I used PBE+D3(BJ) in VASP to find which of 13 point defects in crystals that contain antimony reaches a change in volume per atom of -2.5 %. The tolerance was 0.2 %, and each run covered one candidate.

Earlier calculations give the distance to the site's neighbours of each candidate. Here they are:

```
candidate	crystal structure	defect	mean distance to neighbours (Å)
BiSbBr6	R3	Si-doped, cell of 32 atoms	2.58
BiSbTe2Se	R3m	I-doped, cell of 30 atoms	3.20
SbBr3	C2/m	I-doped, cell of 32 atoms	3.00
Bi5Sb3	R3m	Pb-doped, cell of 32 atoms	3.11
SbSI	Pnma	Cl-doped, cell of 24 atoms	2.85
BiSbS3	Cm	Cd-doped, cell of 30 atoms	2.55
SbTe	P-3m1	16.7% Bi	2.99
Sb4Te3Se3	P-1	Ge-doped, cell of 30 atoms	2.92
Sb2Te2Se	R3m	Si-doped, cell of 35 atoms	2.76
Bi2Sb4Te9	P-1	Se-doped, cell of 30 atoms	2.87
In2Sb2Te5Se	Cm	10% Bi	3.03
BiSb3Se6	R3m	16.7% Br	2.97
Sb2SeSI2	Pmn2_1	Cd-doped, cell of 24 atoms	2.72
```

Earlier results for point defects in crystals that contain antimony show that those with a larger distance to the site's neighbours mostly have a larger change in volume per atom. I used that to choose among the candidates.

1. I started with I-doped BiSbTe2Se, which gives 2.6 %.
2. The value is too high. Next came Cd-doped Sb2SeSI2, with a smaller distance to the site's neighbours of 2.72 Å. That gives -0.2 %.
3. That is too high. So the next candidate has a smaller distance to the site's neighbours: Cd-doped BiSbS3, at 2.55 Å. It gives -2.5 %.

This is the one. The search among the crystals stops here.